We determine the biaxial strain in the (0001) plane at which the in-plane stress of BaAg5 (P6/mmm) reaches -0.74 GPa to within 0.10 GPa, using PBEsol calculations in GPAW. Runs are available exclusively at -1.6, -0.8, +0.8 and +1.6 %, and no intermediate settings were examined.

An initial run at +1.6 % yields 0.70 GPa. The present value is too high. Because more stretching needs more tensile stress, the appropriate next setting is +0.8 %, and this yields 0.36 GPa. From a linear estimate through the last two points, the target should lie at roughly -1.79 %. At -1.6 %, the closest available setting, we obtain -1.72 GPa. The last two runs, joined by a straight line, indicate a setting of about -0.47 %. The nearest available choice is -0.8 %, returning -0.81 GPa. Agreement with -0.74 GPa is thus achieved within the tolerance, concluding the search after four runs.